## Search for the pressure that gives BaHfGa2O6 (I-42m) the wanted volume per atom

Using VASP with PBEsol, a series of runs for BaHfGa2O6 (I-42m) was made to locate the pressure that gives a volume per atom of 11.265 Å³ to within 0.020 Å³. Runs are restricted to 0, 1.5, 3, 4.5 and 6 GPa.

At 0 GPa, the initial value is 11.481 Å³. The value obtained so far is too high. Since pressure lowers the volume per atom, the next run uses 1.5 GPa, which gives 11.376 Å³. From a straight line through the two most recent results, the target should be met at roughly 3.1 GPa. At 3 GPa, the nearest available setting, the result is 11.277 Å³. With this value inside the tolerance, the search is complete.

Below, the complete set of runs described in this section is given in the sequence in which they were made.

```
pressure (GPa)	volume per atom (Å³)
0	11.481
1.5	11.376
3	11.277
```